Search for a target maximum zone-centre phonon frequency without LO shift among crystals of space group P-4m2 that contain tellurium

Calculations with PET-OMat-S in UPET were used to find which of 12 crystals of space group P-4m2 that contain tellurium has a maximum zone-centre phonon frequency without LO shift of 330.19 cm⁻¹, within 8.00 cm⁻¹. We calculated one candidate at a time. The table below gives the known mean atomic mass for each candidate.

```
candidate	mean atomic mass (u)
Hg4TeSeS2	134.13
Li2CrTe2	64.22
HgCdTe2	142.05
HgZnTe2	130.29
Hg2TeS	140.21
Zn2TeS	72.60
Li2VTe2	64.00
Mg4TeSeS2	45.99
Pb2TeSe	155.24
MgCdTe2	97.98
AgInTe2	119.47
NaMgCuTe2	73.21
```

Among crystals of space group P-4m2 that contain tellurium, a higher mean atomic mass mostly goes with a lower maximum zone-centre phonon frequency without LO shift, according to earlier results. We use this to guide the search. The first candidate was HgCdTe2, with a maximum zone-centre phonon frequency without LO shift of 132.55 cm⁻¹. Since the value was below the target, we chose a crystal with a lower mean atomic mass. The choice was Mg4TeSeS2, at 45.99 u, which gave 355.37 cm⁻¹. From the last two results, a linear estimate puts the target at a mean atomic mass of roughly 56.85 u. Among those left, Li2VTe2 is nearest with 64.00 u. It yielded 326.77 cm⁻¹. It is therefore the crystal that was looked for. The search required three runs.